Finding the biaxial strain in the (111) plane that gives CuPd (CsCl type) a chosen density

At which biaxial strain in the (111) plane does the density of CuPd (CsCl type) reach 11.137 g/cm³, within 0.010 g/cm³? Calculations with MEAM in LAMMPS answer this. Runs can be made at -1.5, -1, -0.5 and 0 % only.

The first run, at 0 %, gives 11.108 g/cm³.

The result so far was too low. Since stretching a crystal usually lowers its density, the next run used −0.5 %. It gave 11.172 g/cm³. The results for −0.5 % and 0 % lie on either side of the target of 11.137 g/cm³. These two settings are neighbours, so no setting between them is available. Neither result is within the tolerance. The nearer one is 0 %, at 11.108 g/cm³. A straight line between them gives about −0.23 %.